Among 9 films that contain copper, a crystal with a work function of 4.06 eV, within 0.02 eV, is sought. Candidates are calculated one after another with PBE, using VASP.

The table below lists the mean nearest-neighbour distance of each candidate, as obtained in earlier calculations.

```
candidate       crystal structure    film  mean nearest-neighbour distance (Å)
ZnNi2Cu(110)              Heusler   8.1 Å                                2.459
Al3InCu2(110)                Fmm2   6.6 Å                                2.568
LiCuSn2(11-20)              P-3m1   8.5 Å                                2.644
Cu2Rh(001)                 I4/mmm  21.8 Å                                2.583
Cu3Sn(100)                   Pmmn   8.7 Å                                2.639
NiCu2Sn(100)                 Ama2   6.5 Å                                2.605
Al3NiCuIr(110)               P4mm   4.2 Å                                2.496
Co3Cu2(001)                  Immm   6.3 Å                                2.457
Zn2CuAg(110)               P4/mmm   4.3 Å                                2.608
```

Earlier results for films that contain copper show that those with a larger mean nearest-neighbour distance mostly have a smaller work function. This guides the choice of candidates.

Beginning with NiCu2Sn(100), the calculation yields a work function of 4.54 eV. To bring the result down, a candidate with a larger mean nearest-neighbour distance is needed. The next calculation is for LiCuSn2(11-20), with a mean nearest-neighbour distance of 2.644 Å, and gives 4.05 eV. The result matches the target of 4.06 eV within the tolerance, so this crystal is the one sought, found after two runs.